Here we have 11 crystals that contain bismuth, and we look for one with an effective hole mass of 1.14 mₑ, within 0.05 mₑ. The effective hole mass is calculated for one candidate at a time with GLLB-SC in GPAW 26.7.0. Before these calculations, the crystal structures had been relaxed with a different method, PBE.

Earlier calculations give us the band gap of every candidate, listed here:

\begin{tabular}{lr}
\hline
candidate & band gap (eV) \\
\hline
Ca2Mg4Bi3Sb (Cm) & 1.67 \\
Li3Bi (P6\_3/mmc) & 1.23 \\
K2CuBiBr6 (Fm-3m) & 1.88 \\
CuBiS2 (Pnma) & 1.39 \\
Na2Bi2TeS3 (Cm) & 2.26 \\
BaSrMg4Bi4 (P-3m1) & 1.32 \\
Ag6BiSbSe6 (R3) & 1.52 \\
AlBiO3 (R32) & 2.68 \\
BiSbSe3 (Cc) & 1.49 \\
AlBiO3 (R3m) & 5.01 \\
GaIn2BiSe6 (R3) & 1.35 \\
\hline
\end{tabular}

Earlier results tell us something useful about crystals that contain bismuth: when the band gap is larger, the effective hole mass is mostly larger as well. This guides which candidate we pick. Our first candidate, GaIn2BiSe6, gives 0.64 mₑ. Too low. So we look for a larger band gap and choose Na2Bi2TeS3, at 2.26 eV. Its result is 0.80 mₑ. That is too low, so next we try a crystal with a larger band gap: AlBiO3 (R32), whose band gap is 2.68 eV. It gives 1.11 mₑ. We have found our crystal, so the search is finished.